CuSn (P6/mmm): setting the volume per atom by biaxial strain in the (0001) plane

Calculations with PBEsol, run in GPAW, are used to find the biaxial strain in the (0001) plane at which CuSn (P6/mmm) has a volume per atom of 18.95 Å³ to within 0.02 Å³. Runs can be performed only at -1.2, 0, +1.2 and +2.4 %.

The first run, at 0 %, gives 18.77 Å³.

With the result too low and given that stretching a crystal usually gives it more volume, the search moves to +1.2 %: 18.90 Å³.

The last step went the right way but not far enough, so the next run is at +2.4 %. It gives 18.98 Å³.

The target of 18.95 Å³ sits between the results for +1.2 % and +2.4 %, two neighbouring settings, and neither is close enough. +2.4 % gives the nearer value, 18.98 Å³. A linear fit between the two suggests about +1.9 %.